Which of 12 crystals that contain hafnium has a band gap of 3.91 eV, within 0.20 eV? Candidates are calculated one by one, using r2SCAN in VASP. Before these calculations, all structures had been relaxed using PBEsol. The mean atomic mass of each candidate is already known and is listed below.

```
candidate           mean atomic mass (u)
HfRu2N3 (P-3m1)                    70.44
HfNiSiGe (P2_1/m)                  84.47
Zr3HfO8 (Cmmm)                     48.35
HfAl3 (Cu3Au type)                 64.86
Sr3ZrHfSnO9 (Amm2)                 53.02
Zr3HfMo2N6 (P-3m1)                 60.68
HfTiS4 (P-4m2)                     59.10
Hf4TiCrC2N4 (Amm2)                 74.49
Sr2ZrHfO6 (Pmna)                   54.09
Hf2SN2 (Immm)                      83.41
ZrHf3O8 (Amm2)                     62.89
HfSiGeO6 (P1)                      41.69
```

The selection draws on earlier results for crystals that contain hafnium, in which a higher mean atomic mass has mostly been accompanied by a smaller band gap.

The first calculation, for HfNiSiGe, yields 0.00 eV.

The value falls short of the target. We therefore moved to Zr3HfMo2N6, whose mean atomic mass is lower at 60.68 u, and obtained 0.00 eV.

This is below the target, so a crystal with a lower mean atomic mass was chosen next: HfSiGeO6, whose mean atomic mass is 41.69 u. It gives 5.15 eV.

The straight line through the two latest results meets the target at a mean atomic mass of about 46.26 u. Among the remaining crystals Zr3HfO8, with 48.35 u, is closest, and its result is 3.94 eV.

This crystal meets the requirement, and no further candidates need checking.